### A target mean nearest-neighbour distance among crystals of space group P-4m2

We look for a crystal among 9 crystals of space group P-4m2 whose mean nearest-neighbour distance is 2.09 Å, to within 0.02 Å. Candidates are calculated one by one with LDA in CP2K.

For all candidates the mean atomic mass is already known. It is listed here.

| candidate | mean atomic mass (u) |
|---|---|
| Zn2TeS | 73 |
| Mg2Co3Ni3C2 | 43 |
| Si11Ge | 32 |
| AlInSb2N4 | 55 |
| GaInSb2 | 107 |
| AlSbAs2 | 75 |
| RbYCdN2 | 63 |
| Si5C3 | 22 |
| Si2GeSn | 62 |

We rely on a trend seen in earlier results for crystals of space group P-4m2. Those with a higher mean atomic mass mostly have a larger mean nearest-neighbour distance. For the first candidate, Mg2Co3Ni3C2, the mean nearest-neighbour distance comes out as 2.01 Å. The value lies below the target. The next candidate, Si2GeSn, has a higher mean atomic mass of 62 u and yields 2.44 Å. The last two results, joined by a straight line, suggest a mean atomic mass of about 47 u. Among those left, AlInSb2N4 (55 u) is closest. The result is 2.10 Å. This is the crystal we were looking for, and the search ends here.